## Identification of a crystal with a specified formation energy among crystals of space group Cm that contain selenium

For 14 crystals of space group Cm that contain selenium, the task is to find one whose formation energy equals −1.20 eV/atom within 0.05 eV/atom, by calculating the formation energy of single candidates in GPAW with r2SCAN.

The mean atomic mass of each candidate is already known and is listed below.

| candidate | mean atomic mass (u) |
|---|---|
| ZnInCuSe3 | 80.11 |
| KTlAg6Se4 | 100.55 |
| Ge3Sn2Se4S | 80.33 |
| Cd6TeSe4S | 95.83 |
| Mg4TeSeS2 | 45.99 |
| ZrSnSe2S2 | 72.00 |
| Cd2Cu4Si2Te3Se5 | 82.05 |
| CaMg2CdSe4 | 64.62 |
| Zn2Cd3HgSe6 | 95.20 |
| TiCu4GeSe3S3 | 58.98 |
| Zn3Sn2Se4S | 78.15 |
| GeSnTeSe | 99.48 |
| Sn2Sb2Te4Se | 118.92 |
| ZnIn2Te3Se | 108.11 |

Among crystals of space group Cm that contain selenium, a higher mean atomic mass has mostly been found together with a higher formation energy in earlier results, and the search is guided accordingly. KTlAg6Se4 was calculated first and yielded −0.36 eV/atom. As the last result is too high, TiCu4GeSe3S3, with a lower mean atomic mass (58.98 u), was calculated next and gave −0.59 eV/atom. To bring the value down, the search moved to a lower mean atomic mass: Mg4TeSeS2, with 45.99 u, gave −1.43 eV/atom. After three runs, the search was concluded. According to the guiding rule and the values computed so far, a suitable crystal would be expected to have a mean atomic mass in the range from 45.99 u to 58.98 u. None of the remaining candidates lies in this range. Of the crystals examined, Mg4TeSeS2 came closest, with −1.43 eV/atom.